Calculations with PBEsol in Quantum ESPRESSO 7.5, performed for one candidate at a time, were used to find which of 15 point defects in crystals that contain indium has a defect formation energy of 4.0 eV, within 0.2 eV. As a starting point, the following table gives the outward shift of the neighbours of each candidate from earlier calculations.

| candidate | crystal structure | defect | mean outward shift of neighbours (Å) |
|---|---|---|---|
| Sc3InN4 | P4/mmm | N vacancy (next to 6 Sc), cell of 31 atoms | 0.08 |
| GaInN2 | P-4m2 | In vacancy, cell of 31 atoms | 0.12 |
| AlGa2InO6 | Cm | O vacancy (next to 1 Ga and 2 In), cell of 29 atoms | -0.24 |
| Ga2In3As2P3 | R3m | As vacancy (next to 1 Ga and 3 In), cell of 29 atoms | -0.29 |
| Ga3InP4 | R3m | Ga-on-P antisite (site 3 of 4), cell of 32 atoms | 0.07 |
| Y2Sc2InN5 | C2/m | Sc-on-Y antisite, cell of 30 atoms | -0.07 |
| ScGa2InO6 | R3 | In-on-Sc antisite, cell of 40 atoms | 0.04 |
| In4AsN3 | P-43m | In vacancy, cell of 31 atoms | -0.76 |
| In2CdSe4 | P-42m | In-on-Cd antisite, cell of 28 atoms | -0.02 |
| YSc2InN4 | I-4m2 | N vacancy (next to 1 In, 3 Sc and 2 Y), cell of 31 atoms | 0.04 |
| ScIn3N4 | Pm-3m | N vacancy (next to 4 In and 2 Sc), cell of 31 atoms | 0.03 |
| GaInCu2O4 | P-3m1 | O vacancy (next to 1 Cu and 3 Ga), cell of 31 atoms | -0.13 |
| YIn2N3 | P-3m1 | Y vacancy, cell of 23 atoms | 0.13 |
| InAg3 | P-3m1 | In vacancy, cell of 35 atoms | -0.06 |
| AlIn3N4 | P3m1 | N vacancy (site 4 of 4), cell of 31 atoms | -0.07 |

Among point defects in crystals that contain indium, a larger outward shift of the neighbours has mostly gone with a higher defect formation energy in earlier results. The search was guided by this relation.

The first candidate, the Sc-on-Y antisite in Y2Sc2InN5, gives a defect formation energy of -0.3 eV. The result falls short of the target. Moving to a larger outward shift of the neighbours, we calculated the Y vacancy in YIn2N3 (0.13 Å) and obtained 8.3 eV. Assuming a linear relation between the last two points, the target corresponds to an outward shift of the neighbours of roughly 0.03 Å. Among the candidates left, the N vacancy in ScIn3N4 is closest at 0.03 Å, and it yields 1.9 eV. Following the linear estimate of about 0.06 Å for the outward shift of the neighbours, the next candidate was the Ga-on-P antisite in Ga3InP4 (0.07 Å), which yields 2.2 eV. Being too low, the value calls for a larger outward shift of the neighbours. For the In vacancy in GaInN2, with 0.12 Å, the result is 6.0 eV. With the value above the target, we turned to the N vacancy in Sc3InN4, whose outward shift of the neighbours is smaller at 0.08 Å, giving 3.9 eV. The search among crystals stopped here, with the sought crystal identified after six runs.